# Finding a crystal with a given Young's modulus among crystals that contain germanium

Of 9 crystals that contain germanium, which reaches a Young's modulus of 103.3 GPa (tolerance 6.0 GPa)? Each candidate is calculated in turn with MACE-MPA-0 in MACE.

Candidates and their volume per atom from prior calculations:

```
candidate   structure  volume per atom (Å³)
BaLi2GeSe4      I-42m                 26.32
NiRuGe2          P2_1                 13.68
MgZnGe2Sb4        I-4                 30.82
HfGeO4           Fmmm                 26.52
Si3Ge3N8         R-3m                  9.21
Zn2SiGeSb4         Pc                 28.87
Si4GePbN8          Pm                 12.01
Ge3N2O3        Cmc2_1                 11.30
SiGe3           P-4m2                 22.44
```

Guide for the search: in crystals that contain germanium, earlier results pair a larger volume per atom mostly with a lower Young's modulus. For Ge3N2O3, calculated first, the result is 176.7 GPa. Since the value is above the target, Si4GePbN8 follows, with its larger volume per atom of 12.01 Å³. It gives 175.7 GPa. A larger volume per atom should lower the result. Candidate SiGe3 (22.44 Å³) gives 109.7 GPa. The result is too high. The next candidate is BaLi2GeSe4, with a larger volume per atom of 26.32 Å³. It gives 42.5 GPa. No crystal found. The results and the search rule place the volume per atom of the wanted crystal between 22.44 Å³ and 26.32 Å³. None of the remaining untried candidates lies in that interval. Nearest value: 109.7 GPa, for SiGe3.